# Search over biaxial strain in the (0001) plane for a target volume per atom in GeO2 (P3_221)

Using PBEsol in SIESTA, the biaxial strain in the (0001) plane is varied until the volume per atom of GeO2 (P3_221) lies within 0.03 Å³ of 13.27 Å³. The available settings were limited to 0, +1, +2 and +3 %.

With the setting at +3 %, the first result is 13.89 Å³. With the value too high, the choice of the next setting follows from the fact that stretching a crystal usually gives it more volume. It is +2 %, with a result of 13.68 Å³. Linear estimation from the last two runs gives about 0.0 %. At 0 %, the closest setting available, the result is 13.27 Å³. That result lies close enough to 13.27 Å³, so no further run is needed.